**Adjusting biaxial strain in the (001) plane to reach a target volume per atom in NdBi2BrO4 (P4/mmm)**

At which biaxial strain in the (001) plane does the volume per atom of NdBi2BrO4 (P4/mmm) reach 17.03 Å³, within 0.04 Å³? Calculations with PBEsol in VASP 6.6.1 answer the question. Calculations are available only at -2.4, -1.2, 0, +1.2 and +2.4 %.

The search begins at +2.4 %, which gives 17.89 Å³. So far the value is too high. It is known that stretching a crystal usually gives it more volume, and this points to +1.2 % as the next setting. The calculation there gives 17.66 Å³. The last two runs, joined by a straight line, point to about −2.1 %. The nearest setting on offer is −2.4 %. It gives 17.00 Å³. Since the value is now within the tolerance, no further runs are needed. The search took three runs in all.